Which of 13 crystals that contain antimony has a minimum direct gap of 4.63 eV, within 0.10 eV? The minimum direct gap was calculated for one candidate at a time with PBE0@PBE in GPAW 26.7.0. Before these calculations, all structures were relaxed with PBE+D3(BJ). The mean atomic mass is available for all candidates and is tabulated here.

```
candidate          mean atomic mass (u)
Sb4Se3S3 (Pmn2_1)                  82.0
Bi3SbTe6 (R-3m)                   151.4
Sb2Te2S (R3m)                     106.2
SbSBr (Pnma)                       77.9
Sb2Te2Se (R3m)                    115.5
AgSbBr4 (P2/m)                     91.5
Bi2Sb2Te3Se3 (Pm)                 128.1
Bi3SbS6 (R-3m)                     94.1
Bi3SbTe3Se3 (Pm)                  136.8
Bi3SbTe6 (Cm)                     151.4
NbSbF8 (Cmmm)                      36.7
Sb2Se3 (Pnma)                      96.1
NaSbBr2Cl2 (Pm)                    62.6
```

Among crystals that contain antimony, a higher mean atomic mass has in earlier results mostly gone together with a smaller minimum direct gap, and the search makes use of this.

For Sb4Se3S3, the first candidate, the calculated minimum direct gap is 2.01 eV. To raise the result, a candidate with a lower mean atomic mass is needed. NaSbBr2Cl2, at 62.6 u, gives 3.68 eV. The value lies below the target. NbSbF8, whose mean atomic mass is lower at 36.7 u, is therefore calculated next and gives 4.58 eV. The result falls within the tolerance, so this crystal is the one that was looked for, and the search ends after three runs.